Calculations with PET-MAD-S 1.6, performed in UPET, are used to determine the biaxial strain in the (0001) plane at which the strain normal to the plane of K6ZnTe4 (P6_3mc) equals -1.463 % to within 0.300 %. Calculations are available only at the following settings: -2, -1, +1 and +2 %.

Starting at -1 %, one obtains 1.361 %.

So far the value is too high. It is known that a crystal that is stretched in a plane usually gets thinner across it. The search therefore moves to +1 %, and the result is -1.369 %.

This agrees with the target of -1.463 % within the tolerance, and the search ends after two runs.